The strain along [100] under uniaxial stress is varied for Al2Ga3InN6 (Cm). The aim is a volume per atom of 11.92 Å³, with a tolerance of 0.01 Å³. MACE 0.3.16 computes each run with MACE-MPA-0. We can run the calculation at -2, -1, 0, +1 and +2 %, and at no other setting.

A run at 0 % comes first. It returns 11.98 Å³. The value so far is too high. We know that stretching a crystal usually gives it more volume. The next setting is therefore -2 %. It gives 11.86 Å³. The linear estimate from the last two runs is about -1.0 %. We run the nearest setting, -1 %. The result is 11.92 Å³. This is within the tolerance. The search ends.